Among 11 films with (110) faces, we searched for one with an electron affinity of 5.04 eV, within 0.10 eV, calculating the electron affinity with PBE in Quantum ESPRESSO 7.5 for one candidate at a time.

The band gap of each candidate, known from earlier calculations, is listed below.

| candidate | crystal structure | film | band gap (eV) |
|---|---|---|---|
| RbAu(110) | CsCl type | 8.9 Å | 0.9 |
| BP(110) | – | 10 Å, P at the surface | 0.5 |
| Ba2YNbO6(110) | Fm-3m | 9.0 Å | 2.3 |
| AlCuS2(110) | I-42d | 3.8 Å | 2.6 |
| Zn2NiO3(110) | – | 10 Å, Ni at the surface | 0.2 |
| KCl(110) | CsCl type | 13.6 Å | 4.2 |
| LiI(110) | rock salt | 6.4 Å | 3.2 |
| Na2HgO2(110) | I4/mmm | 9.8 Å | 1.9 |
| AlAs(110) | zinc blende | 16.2 Å | 1.0 |
| VCrO4(110) | Cmcm | 4.6 Å | 0.5 |
| GaN(110) | zinc blende | 4.8 Å | 1.2 |

The selection relied on a trend observed earlier for films with (110) faces: where the band gap was larger, the electron affinity was mostly smaller. First, 2.34 eV was obtained for LiI(110). As the result was too low, RbAu(110) followed, with a smaller band gap of 0.9 eV. It gave 2.81 eV. To raise the result, we selected Zn2NiO3(110), whose band gap of 0.2 eV was smaller, and obtained 5.00 eV. This crystal was accordingly the one sought, and no further candidates were examined after three runs.